For SiO2 (C222_1), the biaxial strain in the (001) plane is varied until the band gap comes to 7.348 eV within 0.006 eV. Runs use the unnamed code with HSE06. Before these calculations, each structure was relaxed with PBE. Only the settings -2, -1, 0, +1 and +2 % are available for runs.

The first run, at 0 %, gives 7.285 eV. To find the direction from a result that is too low, a second run is made at +2 %, giving 7.216 eV.

Drawing a straight line through the last two runs puts the target at about −1.8 %. The run at −2 %, nearest to it, gives 7.346 eV. This is within the tolerance, so the search ends.